Calculations with PET-OMAD-S in UPET 0.3.1 are used to find the pressure that gives Zr2HfTiO8 (P-42m) a lattice parameter c of 4.9849 Å, with a tolerance of 0.0030 Å. Runs are available at 0, 2.5, 5, 7.5 and 10 GPa and at no intermediate or further settings.

A first run at 0 GPa results in 5.0341 Å. Because pressure usually shortens the lattice parameters, a value that is too high indicates which side to search. The next setting was 2.5 GPa, and the result was 5.0161 Å. A linear estimate based on the last two runs gives 6.8 GPa. This is rounded to the nearest available setting, 7.5 GPa, which gives 4.9831 Å. This is sufficiently close to the target of 4.9849 Å, so the search ends after three runs.